The question addressed here is which of 9 crystals of space group Pa-3 has a density of 5.11 g/cm³, within 0.20 g/cm³. The density is calculated for one candidate at a time with rVV10 in the unnamed code.

The table below gives the mean atomic mass, known in advance, for every candidate.

\begin{tabular}{lr}
\hline
candidate & mean atomic mass (u) \\
\hline
GeSe2 & 77 \\
VTe2 & 102 \\
PdS2 & 57 \\
CO2 & 15 \\
CS2 & 25 \\
PdTe2 & 121 \\
MoSe2 & 85 \\
PdSe2 & 88 \\
MoTe2 & 117 \\
\hline
\end{tabular}

The choice of candidates rests on earlier findings for crystals of space group Pa-3, according to which their mean atomic masses and densities mostly increase together. The first candidate is VTe2, and its density comes out at 6.42 g/cm³. Since the value exceeds the target, the search turns to a crystal with a lower mean atomic mass, namely MoSe2 (85 u). The result is 6.55 g/cm³. The calculation for MoSe2 departs from the target rather than approaching it. This indicates that other factors besides the mean atomic mass play a part. The search goes on. As the result is too high, PdS2 is chosen next, its mean atomic mass of 57 u being lower. It produces 5.20 g/cm³. The value lies within the tolerance of the target, and the crystal sought has been identified after three runs.